The question considered here is which of 13 crystals of space group P3m1 has an elastic constant C12 of 36 GPa, within 1 GPa. The elastic constant C12 is calculated for one candidate at a time with Stillinger-Weber in LAMMPS 22 Jul 2025.

The mean nearest-neighbour distance of each candidate, known from earlier calculations, is listed in the table below.

```
candidate,mean nearest-neighbour distance (Å)
ZnCdHgS3,2.4274
ZnCd7Se8,2.5827
Hg3Te2Se,2.7131
Cd2Hg6Se3S5,2.5537
Cd3TeS2,2.5664
Cd4TeSe2S,2.6083
Hg4TeSe2S,2.6186
Hg2TeS,2.6029
Zn5CdTe5Se,2.6098
Zn2Cd2Te2SeS,2.5102
ZnHgSe2,2.4970
Zn5HgSe3S3,2.4085
Hg4TeSe3,2.6524
```

For crystals of space group P3m1, previous results indicate that the elastic constant C12 is mostly lower where the mean nearest-neighbour distance is larger. The choice of the next candidate is based on this trend.

The search begins with Hg4TeSe2S. Its elastic constant C12 is calculated to be 40 GPa.

The value lies above the target. The search therefore turns to Hg4TeSe3, whose mean nearest-neighbour distance of 2.6524 Å is larger, and obtains 38 GPa.

A straight line through the preceding two results points to a mean nearest-neighbour distance of about 2.6862 Å. The candidate nearest this value is Hg3Te2Se (2.7131 Å), for which 35 GPa is obtained.

This crystal is the one sought, and the search concludes after three runs.